Which of the crystals that contain germanium has the wanted volume per atom

The target is a volume per atom of 31.123 Å³, within 0.700 Å³, among 15 crystals that contain germanium. Each candidate's volume per atom is calculated in turn with PBEsol in GPAW.

The mean atomic mass of each candidate is already known and is listed below.

| candidate | mean atomic mass (u) |
|---|---|
| SrMgGe (half-Heusler) | 61.52 |
| GeSnO4 (P321) | 42.56 |
| MgRhGe3 (I4mm) | 69.02 |
| Ge2SeS (R-3m) | 64.07 |
| GeSn3O8 (P2/m) | 46.40 |
| Zr2SiGe3 (Cm) | 71.40 |
| ZrSi2GeO8 (C2/m) | 29.00 |
| TiGeO4 (P-6m2) | 30.75 |
| GeBiSbTe4 (I-4m2) | 130.54 |
| Y2MgGeO6 (P4/mmm) | 37.07 |
| HfSiGe (F222) | 93.07 |
| ScTaGe2O6 (P4/mmm) | 46.72 |
| Ge2SnSe3 (Immm) | 83.48 |
| Cu4SiGeO8 (I-4m2) | 34.49 |
| GeO2 (P4_32_12) | 34.88 |

The choice of candidates rests on earlier results for crystals that contain germanium: those with a higher mean atomic mass mostly have a larger volume per atom.

First candidate: TiGeO4, giving 22.931 Å³. The value is too low, so a higher mean atomic mass is needed. Ge2SeS, at 64.07 u, gives 20.175 Å³. Contrary to expectation from mean atomic mass, the result for Ge2SeS lies further from the target. The search continues with another candidate. Since the value is too low, the next choice is GeBiSbTe4, whose mean atomic mass is higher at 130.54 u. The result is 31.261 Å³. This is the crystal in question. The search is finished after three runs.